## Which strain along [0001] under uniaxial stress gives SiC (P6_3mc) the volume per atom we want?

Using EDIP in LAMMPS, we search for the strain along [0001] under uniaxial stress at which the volume per atom of SiC (P6_3mc) equals 10.43 Å³ within 0.01 Å³. The settings you can choose from are 0, +1, +2 and +3 %, and nothing in between can be run.

Starting at 0 %, we obtain 10.38 Å³. The current value is too low. We know that stretching a crystal usually gives it more volume. That points to +1 % as the next setting, and it gives 10.44 Å³.

That meets the target of 10.43 Å³ within the tolerance, and the search ends. By interpolation, the setting for exactly 10.43 Å³ is about +0.83 %.